Finding the strain along [1-100] under uniaxial stress that gives NaCrO2 (R-3m) a target band gap

The goal is a band gap of 1.304 eV, within 0.005 eV, for NaCrO2 (R-3m), and the setting we vary is the strain along [1-100] under uniaxial stress. All runs use PBE in GPAW. Structure relaxation was done separately with PBEsol before the calculations shown here. The calculations can only be carried out at -3, -2, -1 and 0 %, so the answer has to come from among these settings.

The search begins at 0 %, where the value is 1.337 eV. The first run used the setting at the very end of the range, and its result came out too high. That leaves only the settings on one side of it, so the next run used -2 %, which gave 1.268 eV. Fitting a straight line through the two most recent results gives about -1.0 %, and the nearest setting, -1 %, yields 1.302 eV. This lies within the tolerance of the target, so the search ends here, after three runs.